We look for a crystal among 14 crystals that contain tin with a shear modulus of 59.7 GPa. A result within 2.0 GPa counts. Each candidate is calculated on its own with SevenNet-l3i5 in SevenNet.

The table below lists the formation energy of each candidate. These values come from earlier calculations.

```
candidate   structure  formation energy (eV/atom)
Lu2Sn2O7         C2/m                     −2.4904
FePdSn2        P6/mmm                     −0.2243
AlGaSnO5         P2/m                     −2.1135
Ce2SnO6         P-3m1                     −2.7307
Ni2AgSn2         P3m1                     −0.1549
Si4Ge5Sn           Cm                      0.0345
In2CdSnO6       P-6m2                     −1.2959
Ge4Sn5C           R3m                      0.2944
FeCoSn2        P6/mmm                     −0.1036
GeSnN2           R-3m                      0.5405
MgSnP2           P3m1                     −0.2799
ZrHfSn2O8         P-1                     −2.5040
Ti2SnPb3O9      P-3m1                     −1.9811
CaSn2PbO6      P4/mmm                     −1.7061
```

Among crystals that contain tin, a higher formation energy mostly goes with a lower shear modulus. This is known from earlier results. It guided my choice. For GeSnN2, the first candidate, we get 57.5 GPa. The value is too low, so the next crystal needs a lower formation energy. We try Si4Ge5Sn (0.0345 eV/atom) and get 32.8 GPa. Si4Ge5Sn did not behave as expected. Its result is further from the target. This shows that formation energy is not the only factor. We keep searching. Since the result is too low, we look for a lower formation energy. In2CdSnO6 has −1.2959 eV/atom. Its result is 27.1 GPa. For In2CdSnO6, the result went the wrong way. The rule of thumb does not hold here. The formation energy alone does not decide the result. The search goes on. Since the result is too low, we look for a lower formation energy. Ce2SnO6 has −2.7307 eV/atom. Its result is 59.0 GPa. That matches the target of 59.7 GPa within the tolerance. The search ends with this crystal.